The question for ZrCu (CsCl type) is at which biaxial strain in the (001) plane its in-plane stress reaches -0.8 GPa, within 0.1 GPa. I am answering it with r2SCAN calculations in VASP 6.6.1. Runs are possible only at -1.5, -0.75, +0.75 and +1.5 %, so the answer has to come from these settings.

My first calculation was at -0.75 %. The result is -0.4 GPa.

The value so far was too high. Since more stretching needs more tensile stress, I moved to -1.5 %, on the side this points to, and obtained -0.8 GPa. This meets the target within the tolerance, so I concluded the search after two runs.